For a set of 15 crystals of three elements, the task is to find one with a band gap of 3.08 eV, within 0.20 eV. Candidates are calculated one by one with LDA (VWN) in FLEUR. Before these calculations, the structures were relaxed with a different method, PBEsol. The following table gives the known mean atomic mass of each candidate.

| candidate | structure | mean atomic mass (u) |
|---|---|---|
| Al2SbAs | P-4m2 | 62.7 |
| LuYO3 | P-3m1 | 62.4 |
| Li6SeS2 | I4/mmm | 20.5 |
| CsCdBr3 | cubic perovskite | 97.0 |
| In2ICl | C2/m | 98.0 |
| TaAlO4 | P-4m2 | 45.3 |
| GePbO2 | Cmc2_1 | 78.0 |
| ZrTaN2 | P-6m2 | 75.0 |
| HfAlPd2 | P4/mmm | 104.6 |
| ZrHfNi6 | P-6m2 | 77.7 |
| NbMnB4 | Pmmm | 31.8 |
| SrHfO3 | cubic perovskite | 62.8 |
| ScGaO3 | P6_3/mmc | 32.5 |
| Cd3Se2S | P3m1 | 87.9 |
| AlGaO3 | R32 | 28.9 |

Among crystals of three elements, a higher mean atomic mass has mostly come with a smaller band gap in earlier results. The search used this to decide which candidate to try.

1. For the first candidate, Al2SbAs, the result is 0.60 eV.
2. This is too low, so a crystal with a lower mean atomic mass is next: Li6SeS2, whose mean atomic mass is 20.5 u. It gives 2.95 eV.

The result matches the target of 3.08 eV within the tolerance, so this crystal is the one sought.